### Search among crystals of the Cu3Au type for a target volume per atom

A volume per atom of 12.674 Å³, within 0.700 Å³, is the target of this search among 9 crystals of the Cu3Au type. For each candidate, the volume per atom is obtained from a separate AM05 calculation in SIESTA 5.4.2.

Known values of the mean atomic mass for the candidates are collected in the table below.

| candidate | mean atomic mass (u) |
|---|---|
| BaPb3 | 190 |
| Cu3Pt | 96 |
| TiPt3 | 158 |
| LaSn3 | 124 |
| Cu3Au | 97 |
| TaAg3 | 126 |
| Ag3Au | 130 |
| NaPb3 | 161 |
| MgPd3 | 86 |

Earlier results for crystals of the Cu3Au type show that those with a higher mean atomic mass mostly have a larger volume per atom. This is used to guide the choice of candidates.

The first candidate is BaPb3, for which a volume per atom of 32.741 Å³ is obtained. The last result exceeds the target. A candidate with a lower mean atomic mass is therefore calculated: Cu3Au (97 u), which yields 12.788 Å³. The target is thereby met within the tolerance, and this crystal is taken as the one looked for.